## Screening of crystals that contain antimony by minimum direct gap

Among 12 crystals that contain antimony, one with a minimum direct gap of 1.54 eV, within 0.03 eV, was sought. Each candidate was calculated in turn with LAK in VASP. The crystal structures had been relaxed with PBE+D3(BJ) beforehand. For all candidates the mean atomic mass was known in advance:

| candidate | structure | mean atomic mass (u) |
|---|---|---|
| Sb2Se3 | Pnma | 96.1 |
| Sb2Se3 | Pnnm | 96.1 |
| Bi3SbTe6 | R3m | 151.4 |
| Sb2Te3 | Pnma | 125.3 |
| BiSbTeSe2 | R3m | 123.3 |
| BiSbS3 | Cm | 85.4 |
| Sc2BiSbTe2Se4 | Cm | 99.2 |
| Sb2S3 | Pnma | 67.9 |
| Sb4Se5S | Pmn2_1 | 91.4 |
| BiSbTe3 | R3m | 142.7 |
| Bi2Sb2Te3Se3 | Cm | 128.1 |
| BiSbS3 | R3m | 85.4 |

Among crystals that contain antimony, earlier results had shown that the minimum direct gap was mostly smaller where the mean atomic mass was higher. The candidates were picked with this in mind.

1. First, Sb2Te3 was calculated: 0.69 eV.
2. Being too low, the result pointed to a lower mean atomic mass. BiSbS3 (Cm) (85.4 u) was calculated next and gave 1.19 eV.
3. The value was below the target. A lower mean atomic mass was needed, and Sb2S3, at 67.9 u, gave 1.53 eV.

This crystal met the target within the tolerance, so the search ended here.